### Locating the pressure at which Ti3Co3Si2Ge (P-62m) attains a target density

For Ti3Co3Si2Ge (P-62m), we seek the pressure that yields a density of 6.724 g/cm³ to within 0.030 g/cm³, by means of PBEsol calculations in Quantum ESPRESSO 7.5. The search is restricted to the discrete settings 0, 3, 6 and 12 GPa.

A first run is performed at 0 GPa and gives 6.464 g/cm³.

The present value is too low. Because pressure raises the density, the appropriate next setting is 3 GPa, and this yields 6.560 g/cm³.

The last two runs, joined by a straight line, indicate a setting of about 8.1 GPa. The nearest available choice is 6 GPa, returning 6.655 g/cm³.

Although the last step approached the target, it fell short, so a run further on, at 12 GPa, is made. This yields 6.826 g/cm³.

Neither of the neighbouring settings 6 GPa and 12 GPa reproduces 6.724 g/cm³ within the tolerance, although their results lie on either side of it. The closest value, 6.655 g/cm³, is that of 6 GPa. A linear estimate between the two places the target at about 8.4 GPa.